We now ask which of 15 crystals that contain boron has a shear modulus of 277 GPa, within 10 GPa, calculating the shear modulus for one candidate at a time with GFN1-xTB in tblite.

The following table summarises the volume per atom for all candidates, as obtained in earlier calculations.

```
candidate  structure  volume per atom (Å³)
B8SbAsP6        Amm2                  12.6
AlB3P4         P-4m2                  14.1
AlB5As2P4       P3m1                  13.9
B6As2PN3        P31m                   9.5
Ga5BAs6         P3m1                  22.2
In5BP6            Cm                  23.5
GaB4P2N3         R3m                   9.7
B6PN5           P31m                   6.8
BN          wurtzite                   5.9
Al6GaBP8          P1                  20.3
B2PN           P-4m2                   8.9
B4SbAsP2        Pmm2                  13.3
B3AsN2            Cm                  10.3
AlB3P2N2         R3m                  10.5
B5SbAsP3         R3m                  13.1
```

For crystals that contain boron, earlier results suggest that the volume per atom and the shear modulus tend to move in opposite directions: a larger volume per atom mostly comes with a lower shear modulus. This helps us choose among the candidates.

The search opens with B2PN, whose calculated shear modulus is 191 GPa. As the last result is too low, we pick BN, whose volume per atom of 5.9 Å³ is smaller, and find 361 GPa. If we draw a straight line through the last two results, the target falls at a volume per atom of roughly 7.4 Å³. The closest remaining candidate is B6PN5, at 6.8 Å³, which yields 280 GPa. This crystal thus meets the target of 277 GPa within the tolerance, and the search is complete after three runs.